### Exercise: tuning the lattice parameter c of MoB (I4_1/amd) through the pressure

The task is to find the pressure that brings the lattice parameter c of MoB (I4_1/amd) to 16.8024 Å, within 0.0050 Å. Each run is a calculation with LDA in the unnamed plane-wave code. Only the settings 0, 2, 4 and 6 GPa are available for the calculations.

The first run is at 6 GPa. It gives 16.7077 Å. We have a value that is too low. It is known that pressure usually shortens the lattice parameters. That points the search toward 4 GPa. With 4 GPa we obtain 16.7396 Å. From the last two points, a straight line predicts the target at roughly 0.1 GPa. We choose 0 GPa, which is closest. The result is 16.8004 Å. This is within the tolerance. The search ends here.